Search for the pressure that yields a target maximum zone-centre phonon frequency without LO shift in Al2SbP (R3m)

A target maximum zone-centre phonon frequency without LO shift of 432.1 cm⁻¹ for Al2SbP (R3m), within 3.0 cm⁻¹, is approached by varying the pressure, with each run computed using r2SCAN in VASP. No settings other than 0, 2, 4 and 8 GPa were available for the calculations.

An initial run at 0 GPa yields 419.4 cm⁻¹. The value from the first run at an extreme setting was found to be too low, which left settings on one side only. 4 GPa was taken next and gave 446.7 cm⁻¹. Linear estimation based on the last two runs gives a setting of about 1.9 GPa. The run at 2 GPa, the closest available, results in 433.4 cm⁻¹. The tolerance is therefore satisfied, and the search was completed after three runs.

The calculations described above are collected below, ordered as they were performed.

| pressure (GPa) | max. phonon at Γ, no LO shift (cm⁻¹) |
|---|---|
| 0 | 419.4 |
| 4 | 446.7 |
| 2 | 433.4 |